At which pressure does the minimum direct gap of FeC5O5 (C2/c) reach 3.70 eV, within 0.01 eV? I answer this with r2SCAN+D3(BJ) calculations in the unnamed plane-wave code. For this exercise, runs are possible at 0, 2, 4 and 6 GPa only.

I start at 4 GPa and get 3.74 eV. I am above the target and do not yet know in which direction to go. At 2 GPa I get 3.80 eV. Drawing a straight line through the last two results, I expect the target near 5.3 GPa. I run the closest available setting, 6 GPa, and get 3.70 eV. The result lies within the tolerance, so I am done after three runs.

Here are all of these runs in one table, in the order I carried them out.

\begin{tabular}{lr}
\hline
pressure (GPa) & minimum direct gap (eV) \\
\hline
4 & 3.74 \\
2 & 3.80 \\
6 & 3.70 \\
\hline
\end{tabular}